Volume per atom of KF (rock salt) as a function of biaxial strain in the (001) plane

This section determines the biaxial strain in the (001) plane at which the volume per atom of KF (rock salt) reaches 20.627 Å³, within 0.070 Å³. The question is answered by calculations with PW91 in SIESTA. Results can be obtained at -1.5, 0, +1.5 and +3 %, and at no other settings.

The first run, at 0 %, gives 19.720 Å³. It is known that stretching a crystal usually gives it more volume. As the value at this stage is too low, the search proceeds to +3 %, which gives 20.651 Å³. The value falls within the accepted tolerance, which brings the search to an end after two runs.